Which of 15 crystals of space group I-4m2 has an estimated Vickers hardness of 4.66 GPa, within 0.30 GPa? The estimated Vickers hardness is calculated with MACE-MPA-0 in MACE, one candidate at a time. The following table gives each candidate with its volume per atom, taken from earlier calculations.

```
candidate   volume per atom (Å³)
Al5SbAs2P2                23.270
Ga2InB2P5                 17.617
In3AsP2                   27.611
Al4GaP5                   20.736
In2BAsP2                  21.668
GaIn2Sb3                  33.915
Ga2InSbAs2                27.834
AlIn2AsP2                 25.319
Al3Ga4As6P                23.099
Si3GeC2                   13.312
In3SbP2                   29.559
In5As4P                   29.055
Si5GeC4                   12.161
GaIn4Sb5                  34.784
Si2Sn                     25.036
```

The choice is guided by earlier results for crystals of space group I-4m2, in which a larger volume per atom mostly coincides with a lower estimated Vickers hardness. We start with GaIn4Sb5, which gives 2.81 GPa. The result falls short of the target. The next candidate therefore has a smaller volume per atom: In3SbP2 (29.559 Å³), which gives 3.40 GPa. From a straight line through the two latest results, the target corresponds to a volume per atom of roughly 18.401 Å³. Among the remaining crystals, Ga2InB2P5 (17.617 Å³) is closest. Its result is 5.58 GPa. A straight line through the last two results puts the target at a volume per atom of about 22.657 Å³. Of the remaining candidates, Al3Ga4As6P comes nearest (23.099 Å³) and gives 5.41 GPa. The result exceeds the target. The next candidate therefore has a larger volume per atom: Si2Sn (25.036 Å³), which gives 4.47 GPa. With a result inside the tolerance, this is the crystal sought, found after five runs.